Which of 11 crystals that contain oxygen has a minimum direct gap of 3.92 eV, within 0.20 eV, is determined by calculating the minimum direct gap for one candidate at a time with G0W0@PBE in VASP 6.6.1. The calculations were performed on structures relaxed in advance with PBEsol. For every candidate, the mean atomic mass is available in advance, as listed here.

```
candidate  structure  mean atomic mass (u)
KAlO2          Fd-3m                  24.5
Na2MoSnO6        R-3                  35.7
Li2SiO3       Cmc2_1                  15.0
YGa2InO6       P-3m1                  43.9
TiSiSn2O8      I-4m2                  36.8
GeO2          P3_221                  34.9
LaScSi2O7         C2                  32.0
ZrTeO4          Cmmm                  47.1
WO3           P6/mmm                  58.0
MgPbO3           R3c                  55.9
ZrTiSn2O6       P4mm                  47.3
```

Earlier results for crystals that contain oxygen show that those with a higher mean atomic mass mostly have a smaller minimum direct gap. For crystals that contain oxygen, this is used to guide the choice. The first candidate is GeO2, with a calculated minimum direct gap of 6.02 eV. With the result too high, ZrTiSn2O6 is calculated next, as its mean atomic mass of 47.3 u is higher. The value obtained is 2.98 eV. The last two results, joined by a straight line, point to a mean atomic mass of about 43.5 u. The candidate YGa2InO6, with 43.9 u, lies closest and gives 3.69 eV. With the result too low, TiSiSn2O8 is calculated next, as its mean atomic mass of 36.8 u is lower. The value obtained is 3.93 eV. This is the crystal that was looked for. The search is concluded after four runs.